## Searching crystals that contain aluminium for a given maximum zone-centre phonon frequency without LO shift

One at a time, 9 crystals that contain aluminium are calculated with PET-OMat-S in UPET 0.3.1 until one has a maximum zone-centre phonon frequency without LO shift of 794.9 cm⁻¹, within 20.0 cm⁻¹.

Values of mean nearest-neighbour distance for the candidates come from earlier calculations and are given below.

| candidate | mean nearest-neighbour distance (Å) |
|---|---|
| AlGa2P3 (Imm2) | 2.3819 |
| TiAl2Co2 (I4/mmm) | 2.5351 |
| Al4PN3 (Amm2) | 1.9753 |
| AlFeNiAg (F-43m) | 2.6150 |
| Hf2VAlO8 (I-4) | 1.8492 |
| AlGa2Sb2P (Imm2) | 2.5577 |
| Al5Cd2 (I4/mmm) | 2.8901 |
| Al2In3As2P3 (Cm) | 2.4654 |
| AlIn3Pt2 (Cmmm) | 2.6766 |

Earlier results for crystals that contain aluminium show that those with a larger mean nearest-neighbour distance mostly have a lower maximum zone-centre phonon frequency without LO shift. This guides the choice here, though the rule is drawn from crystals that contain aluminium only.

AlIn3Pt2 is calculated first and gives 252.4 cm⁻¹. That is too low, so next comes a crystal with a smaller mean nearest-neighbour distance: Hf2VAlO8, at 1.8492 Å. It gives 794.7 cm⁻¹. The crystal matches the target of 794.9 cm⁻¹, so no further crystals need checking.